# Choosing from crystals that contain hafnium on the basis of maximum zone-centre phonon frequency without LO shift

The 12 crystals that contain hafnium considered here are calculated one at a time with PBEsol in CP2K, until one gives a maximum zone-centre phonon frequency without LO shift of 985.3 cm⁻¹ within 30.0 cm⁻¹. Values of the volume per atom from earlier calculations are given for each candidate in the table below.

```json
[
  {"candidate": "HfPtSi (half-Heusler)", "volume per atom (Å³)": 18.4},
  {"candidate": "HfSiO4 (I4_1/amd)", "volume per atom (Å³)": 10.7},
  {"candidate": "LuHf (WC type)", "volume per atom (Å³)": 23.9},
  {"candidate": "HfPbSO2 (P4/mmm)", "volume per atom (Å³)": 17.1},
  {"candidate": "HfAg3C (Pm-3m)", "volume per atom (Å³)": 16.0},
  {"candidate": "ZrHfSi2 (P4/mmm)", "volume per atom (Å³)": 18.9},
  {"candidate": "HfSn3O8 (R-3)", "volume per atom (Å³)": 11.5},
  {"candidate": "HfSnS4 (Imma)", "volume per atom (Å³)": 23.0},
  {"candidate": "BaSrHf2O6 (Fm-3m)", "volume per atom (Å³)": 14.0},
  {"candidate": "HfO2 (I4_1/amd)", "volume per atom (Å³)": 13.6},
  {"candidate": "Hf2Pd (antifluorite)", "volume per atom (Å³)": 21.6},
  {"candidate": "HfTi2O6 (C222)", "volume per atom (Å³)": 20.9}
]
```

The choice is guided by earlier results for crystals that contain hafnium, in which a larger volume per atom is mostly accompanied by a lower maximum zone-centre phonon frequency without LO shift. The search begins with HfPtSi, which gives 274.3 cm⁻¹. With the result below the target, HfSiO4 follows, having a volume per atom of 10.7 Å³, which is smaller. Its result is 1003.4 cm⁻¹. With the target of 985.3 cm⁻¹ met within the tolerance, the search ends here, after two runs, with this crystal.